The task here is to pick out, from 10 crystals of space group Cm, one with a mean nearest-neighbour distance of 1.723 Å to within 0.030 Å. The mean nearest-neighbour distance is calculated one crystal after another, using AM05 in VASP 6.6.1. The mean atomic mass is already known for each candidate:

\begin{tabular}{lr}
\hline
candidate & mean atomic mass (u) \\
\hline
NbN & 53.5 \\
Si10GeSn & 39.3 \\
NbMoSi2Ge2 & 65.0 \\
SiGeN2O & 28.9 \\
Cd4Se3S & 89.8 \\
AlGaO3 & 28.9 \\
SiC & 20.0 \\
Mg2TeS & 52.1 \\
HfSn3Se2S6 & 73.7 \\
Ta2AsP & 116.9 \\
\hline
\end{tabular}

The choice leans on earlier results for crystals of space group Cm, where a higher mean atomic mass has mostly meant a larger mean nearest-neighbour distance.

1. Starting with NbMoSi2Ge2, the calculated mean nearest-neighbour distance is 2.654 Å.
2. That's too high, so next is a crystal with a lower mean atomic mass: SiC, at 20.0 u. It gives 1.738 Å.

This crystal fits the target of 1.723 Å. The search ends here.